For Ag2I3 (R-3c), the pressure is to be found at which the density equals 6.39 g/cm³ within 0.04 g/cm³. Runs are made with r2SCAN in the unnamed plane-wave code. Only the settings 0, 1.5, 3 and 4.5 GPa can be used for runs.

Starting at 3 GPa, the calculation yields 6.63 g/cm³.

Because pressure raises the density, a value that is too high indicates on which side the search should continue. Accordingly, 0 GPa is tried next, and 6.14 g/cm³ is obtained.

A straight line through the last two runs reaches the target at about 1.5 GPa. The nearest available setting, 1.5 GPa, gives 6.40 g/cm³.

The tolerance is met, and no further runs are needed. In all, three runs were made.